## Search among crystals of the Cu3Au type for a target heat capacity at 300 K

Calculations with PET-OMAD-S in UPET 0.3.1 were run on 9 crystals of the Cu3Au type, one at a time, to find one whose heat capacity at 300 K reached 22.86 J/(K·mol of atoms) within 0.09 J/(K·mol of atoms).

Candidates, with their mean atomic mass already known:

| candidate | mean atomic mass (u) |
|---|---|
| Ni3Si | 51 |
| TaRu3 | 121 |
| Pt3Ru | 172 |
| Cu3Pd | 74 |
| YPt3 | 169 |
| Ag3Pd | 108 |
| AgIr3 | 171 |
| Au3Pd | 174 |
| LiCu3 | 49 |

The next candidate was chosen using earlier results for crystals of the Cu3Au type, in which a higher mean atomic mass mostly came with a higher heat capacity at 300 K.

A first calculation on Cu3Pd gave a heat capacity at 300 K of 24.26 J/(K·mol of atoms).

To bring the value down toward the target, a lower mean atomic mass was tried: LiCu3, at 49 u, which gave 22.90 J/(K·mol of atoms).

That matched the target of 22.86 J/(K·mol of atoms) within the tolerance, and the search among crystals stopped here.